### Which of the sheets that contain oxygen has the wanted electron affinity

Among 13 sheets that contain oxygen, I look for one with an electron affinity of 1.87 eV, within 0.20 eV, calculating one candidate at a time with r2SCAN+D3(BJ) in VASP.

We already have the band gap for every candidate from earlier calculations. They are:

```json
[
  {"candidate": "LiHO", "form": "5 layers", "band gap (eV)": 4.59},
  {"candidate": "CdH2O2", "form": "2 layers", "band gap (eV)": 2.59},
  {"candidate": "Tl2O", "form": "single layer", "band gap (eV)": 1.22},
  {"candidate": "AlHO2", "form": "2 layers", "band gap (eV)": 5.17},
  {"candidate": "BiClO", "form": "single layer", "band gap (eV)": 3.21},
  {"candidate": "Ge2CO2", "form": "5 layers", "band gap (eV)": 2.02},
  {"candidate": "AgNO2", "form": "single layer", "band gap (eV)": 1.28},
  {"candidate": "LuBiS2O", "form": "single layer", "band gap (eV)": 0.99},
  {"candidate": "LaIO", "form": "2 layers", "band gap (eV)": 3.85},
  {"candidate": "BiIO", "form": "2 layers", "band gap (eV)": 1.92},
  {"candidate": "Bi2BrClO2", "form": "2 layers", "band gap (eV)": 2.81},
  {"candidate": "Ge3Sb2O9", "form": "2 layers", "band gap (eV)": 3.91},
  {"candidate": "PbO", "form": "2 layers", "band gap (eV)": 2.83}
]
```

Earlier results for sheets that contain oxygen show that those with a larger band gap mostly have a smaller electron affinity, and I use that to guide the choice.

1. First comes BiClO. Its electron affinity is 4.50 eV.
2. Too high, so I move to a larger band gap. AlHO2 has 5.17 eV and comes out at 0.72 eV.
3. The linear estimate from the last two results points to a band gap of about 4.57 eV. LiHO is nearest among those left, with 4.59 eV, and comes out at 0.58 eV.
4. With LiHO, the result gets worse instead of better, so the band gap does not settle everything. Since the result lies below the target, I pick LaIO, whose band gap is smaller at 3.85 eV. It gives 2.96 eV.
5. A linear estimate places the target at a band gap near 4.19 eV. Among the remaining crystals, Ge3Sb2O9 with 3.91 eV is closest. It gives 1.97 eV.

That is within the tolerance, so this is the crystal the search was for.